### Which of the crystals of space group Cm that contain phosphorus has the required density

We seek, among 11 crystals of space group Cm that contain phosphorus, a crystal whose density is 4.626 g/cm³ to within 0.070 g/cm³. Each candidate is calculated in turn using PBEsol in VASP. Each candidate's mean atomic mass, known in advance, is given below.

```
candidate    mean atomic mass (u)
In5SbAs3P                    95.2
AlGa4InP6                    50.5
Al2GaSbP2                    51.2
Al6Sb2As3P                   55.1
AlGa2AsP2                    50.5
Ga3In3As4P2                  76.3
Al5InAs5P                    54.6
GaIn5As5P                    87.5
AlB5P2N4                     16.6
In4AsP3                      78.4
GaIn3P4                      67.3
```

Among crystals of space group Cm that contain phosphorus, a higher mean atomic mass mostly goes with a higher density, according to earlier results. The search uses this rule. For In5SbAs3P, the first candidate, the calculation gives 5.482 g/cm³. This result is too high. A crystal with a lower mean atomic mass is tried next. That is Ga3In3As4P2, with a mean atomic mass of 76.3 u. It gives 5.170 g/cm³. The value exceeds the target, so the choice moves to a lower mean atomic mass. Al6Sb2As3P (55.1 u) gives 3.743 g/cm³. Linear estimate from the last two points: a mean atomic mass of about 68.2 u. The closest remaining candidate is GaIn3P4, at 67.3 u, which gives 4.655 g/cm³. The condition is satisfied, and the search is complete after four runs.